## Which biaxial strain in the (001) plane brings PbSe (rock salt) to the wanted density?

This report tracks a search: we vary the biaxial strain in the (001) plane for PbSe (rock salt) until its density reaches 8.68 g/cm³ within 0.02 g/cm³, calculating with PBEsol+SOC in VASP. At present the workflow accepts just the settings -2.4, -1.6, -0.8 and 0 %.

We begin with a run at 0 %, which gives 8.44 g/cm³. The result so far is too low. Since stretching a crystal usually lowers its density, the search moves to -0.8 %, which gives 8.56 g/cm³. The last two runs define a straight line that meets the target at roughly -1.60 %. We take -1.6 %, the nearest available setting, and obtain 8.69 g/cm³. The result matches 8.68 g/cm³ within the tolerance, and the search stops after three runs.

The following table collects every run from the steps above in the order we carried them out.

| strain (%) | density (g/cm³) |
|---|---|
| 0 | 8.44 |
| -0.8 | 8.56 |
| -1.6 | 8.69 |